Locating the biaxial strain in the (001) plane at which CaHf2O5 (Cmcm) attains a prescribed volume per atom

For CaHf2O5 (Cmcm), the aim is to find the biaxial strain in the (001) plane at which the volume per atom comes to 14.95 Å³ within 0.03 Å³. Calculations with MACE-MPA-0, carried out in MACE, settle the matter. Runs are possible at no settings other than -1.5, -0.75, 0, +0.75 and +1.5 %, so the question can be answered only to within the spacing of this set.

The search opens with a run at +1.5 %, which gives 15.11 Å³. It is known that stretching a crystal usually gives it more volume. With the current value too high, this fixes the side on which the search must continue, and the run with +0.75 % returned 14.96 Å³. With this value inside the tolerance, the search comes to an end.